This memo records a search for the biaxial strain in the (001) plane at which Y2ZnRh (P4/mmm) reaches a density of 6.565 g/cm³, give or take 0.020 g/cm³. All runs use MACE-MPA-0 in MACE. The settings open to me are -3, -1.5, 0, +1.5 and +3 %. Nothing in between can be run.

At 0 % the result is 6.673 g/cm³.

The value so far is too high. Since stretching a crystal usually lowers its density, I moved to +1.5 %, which gave 6.568 g/cm³.

That meets the target within tolerance. I ended the search after two runs.